For AlP (zinc blende) I look for the thickness of a film with (110) faces at which the band gap comes to 2.09 eV, within 0.06 eV, using HSE06@PBE calculations in GPAW. These values rest on structures that had already been relaxed, using PBEsol rather than the present method. Keep in mind that the only settings I am able to compute are 3.9, 7.7, 11.6 and 15.5 Å.

My first calculation is at 11.6 Å. It gives 1.95 eV. The value is too low. With only one run I cannot yet tell in which direction to move, so I make a second run at 3.9 Å, which gives 3.05 eV. Since the results at 3.9 Å and 11.6 Å bracket the target, the next run is at 7.7 Å, between them. This gives 2.10 eV. This is close enough to the target of 2.09 eV, and the search ends after three runs.